### Density of YAl3N4 (Cmmm) as a function of share of Al replaced by In

Calculations with PBE in VASP 6.6.1 are used to find the share of Al replaced by In at which the density of YAl3N4 (Cmmm) comes to 6.1 g/cm³, allowing a deviation of 0.2 g/cm³. It should be understood that results can be obtained solely at 0, 33.3, 66.7 and 100 %.

The initial run is made at 100 %. It gives 7.5 g/cm³. A value that is too high at the extreme setting used first confines the search to one side. Accordingly, the next run is made at 66.7 % and gives 6.8 g/cm³. Drawing a straight line through the two most recent results, one expects the target at roughly 33 %. At 33.3 %, the nearest setting to this, the value is 5.6 g/cm³. The target of 6.1 g/cm³ lies between the results for the neighbouring settings 33.3 % and 66.7 %, but neither result is within the tolerance. The closer of the two is 33.3 %, with 5.6 g/cm³. A straight line between the two results reaches the target at about 47 %.